## Finding the pressure that gives YSc2InO6 (R32) a chosen mean nearest-neighbour distance

At which pressure does the mean nearest-neighbour distance of YSc2InO6 (R32) equal 2.0526 Å, within 0.0020 Å? Calculations with PBEsol in VASP 6.6.1 settle it. Settings are fixed in advance. They are 0, 4, 8 and 16 GPa, and runs are possible at these only.

The opening run uses 0 GPa. It yields 2.0707 Å. The value so far is too high. It is known that pressure usually brings the atoms closer together. The next setting is therefore 8 GPa. It gives 2.0481 Å. The target lies between the results at 0 GPa and 8 GPa. The next run is at 4 GPa, between them. It gives 2.0588 Å. No setting meets the target. Its value, 2.0526 Å, falls between the results for 4 GPa and 8 GPa. These two settings are neighbours. Both miss by more than the tolerance. 8 GPa comes closest, with 2.0481 Å. Linear interpolation puts the target at about 6.3 GPa.